Question: what biaxial strain in the (0001) plane gives GaInSbAs (P3m1) a strain normal to the plane of -0.3 %, within 0.1 %? The runs below use PBE as implemented in SIESTA. The settings I can compute are limited to -1, -0.5, +0.5 and +1 %.

I start at -0.5 % and obtain 0.2 %. My current result is too high, and a crystal that is stretched in a plane usually gets thinner across it. I therefore chose +1 % and obtained -0.5 %. Fitting a straight line to the last two runs, I expect the target near +0.57 %. The run at +0.5 %, the nearest option, gives -0.2 %. The value is close enough to -0.3 %, so I end the search after three runs.